### Searching crystals of space group Cm that contain sulfur for a target formation energy

Which of 12 crystals of space group Cm that contain sulfur has a formation energy of -0.257 eV/atom, within 0.020 eV/atom? I calculate the formation energy with PBE+D3 in SIESTA, one candidate at a time.

The volume per atom of each candidate is known from earlier calculations and is listed below.

| candidate | volume per atom (Å³) |
|---|---|
| Ga2In2Se3S | 27.3 |
| Ga7InSe4S4 | 24.5 |
| Cd3HgTeS3 | 27.6 |
| In3Sb3SeS8 | 24.1 |
| Zn3HgTeS3 | 23.3 |
| BiSbTe2S | 31.2 |
| Mg3HgTeS3 | 25.7 |
| In3Sb3Te2SeS6 | 26.2 |
| Bi2Sb2Te4SeS | 31.8 |
| In3Sb3Te5SeS3 | 28.7 |
| Sb4SeS5 | 25.4 |
| Sn4Se3S5 | 24.7 |

I chose candidates with this in mind: among crystals of space group Cm that contain sulfur, earlier results show that the formation energy is mostly higher where the volume per atom is larger.

My first calculation is for Ga7InSe4S4 and gives -0.671 eV/atom. That is too low, so I take a crystal with a larger volume per atom next: In3Sb3Te5SeS3, with 28.7 Å³. It gives -0.336 eV/atom. The last result falls short, so I turn to BiSbTe2S, whose volume per atom of 31.2 Å³ is larger. This gives -0.249 eV/atom. It matches the target of -0.257 eV/atom, so the search ends with this crystal.